For GaInAs2 (R3m), the biaxial strain in the (0001) plane is varied until the mean nearest-neighbour distance comes to 2.4913 Å within 0.0020 Å, with each run calculated by LDA in CP2K. At present, the calculations can be carried out at -1.2, 0, +1.2 and +2.4 % only.

The search begins at +2.4 %, which gives 2.5031 Å. So far the result is too high. It is known that stretching a crystal usually moves its atoms apart. Following this, the search moves to +1.2 % and obtains 2.4925 Å. This lies within the tolerance, so the search ends here.